Search over the biaxial strain in the (001) plane for a target volume per atom of ZrSnPb2O6 (Pmm2)

For ZrSnPb2O6 (Pmm2), the biaxial strain in the (001) plane giving a volume per atom of 14.66 Å³ (within 0.01 Å³) is determined by a series of PBE runs in GPAW 26.7.0. No settings other than -1, -0.5, 0, +0.5 and +1 % were considered in the runs.

A first run at 0 % gives 14.51 Å³.

The result is too low, and stretching a crystal usually gives it more volume. The next setting is therefore +0.5 %, for which 14.58 Å³ is obtained.

A straight line through the last two runs reaches the target at about +1.07 %. The nearest available setting, +1 %, gives 14.66 Å³.

The target is thus met within the tolerance after three runs.

For reference, the runs are collected below in chronological order.

```
strain (%)  volume per atom (Å³)
0                          14.51
0.5                        14.58
1                          14.66
```